### Finding the pressure that gives KNbCu2Se4 (Ama2) a chosen minimum direct gap

The pressure is adjusted until the minimum direct gap of KNbCu2Se4 (Ama2) lies within 0.006 eV of 1.396 eV. Each run uses PW91 as implemented in VASP. The structures were not relaxed at the level used here. They were relaxed beforehand with PBE. The calculations are available only at the following settings: 0, 1, 2 and 4 GPa.

The first run, at 0 GPa, gives 1.455 eV. The first run was made at an extreme setting. Its result was too high. This left only the settings on one side as candidates. The next choice was 2 GPa, which gave 1.395 eV. The target was 1.396 eV, and this result lies within the tolerance. The search therefore ends.